Which of 14 arsenic-doped crystals has a substitution energy of 7.431 eV, within 0.300 eV? To find out, the substitution energy is calculated with PBEsol in the unnamed code, one candidate at a time.

Previous calculations supply the starting point here, namely the change in volume per atom of each candidate:

```
candidate	crystal structure	defect	change in volume (%)
RuO2	P4_2/mnm	As-doped, cell of 24 atoms	-0.57
Ba5Sn3	I4/mcm	As-doped, cell of 32 atoms	-1.70
CdHg2Se2S	Cmc2_1	As-doped, cell of 36 atoms	0.43
Mg2Zn2HgSe5	I-4m2	As-doped, cell of 50 atoms	0.08
PdPtSi2	P2_1/m	As-doped, −3% biaxial strain in the (010) plane, cell of 32 atoms	0.78
TiO2	I4_1/amd	As-doped, cell of 30 atoms	5.57
AlCuO2	P6_3/mmc	As-doped, cell of 32 atoms	4.11
ZnO	wurtzite	As-doped, cell of 48 atoms	1.55
Mg2ZnCd2S5	Imm2	As-doped, cell of 30 atoms	1.00
Ta2Si	I4/mcm	As-doped, cell of 24 atoms	0.44
Co2NiSi6	P-3m1	As-doped, cell of 36 atoms	1.07
SiSn	Ama2	As-doped, cell of 32 atoms	0.43
Nb3Sb	Pm-3n	As-doped, cell of 32 atoms	-1.03
Si5Sn3	P1	As-doped, cell of 32 atoms	0.71
```

Among arsenic-doped crystals, the change in volume per atom and the substitution energy tend to rise together in earlier results, so a larger change in volume per atom points to a higher substitution energy. This helps decide where to look.

The first candidate is As-doped Mg2ZnCd2S5, and its substitution energy comes out at 3.032 eV. Being too low, the result points towards a larger change in volume per atom, so As-doped AlCuO2 is tried next. Its change in volume per atom is 4.11 %, and it yields 6.867 eV. That is too low, so the next candidate should have a larger change in volume per atom: As-doped TiO2, with 5.57 %. It gives 7.490 eV. That is within the tolerance, so this crystal is the one the search was looking for, found after three runs.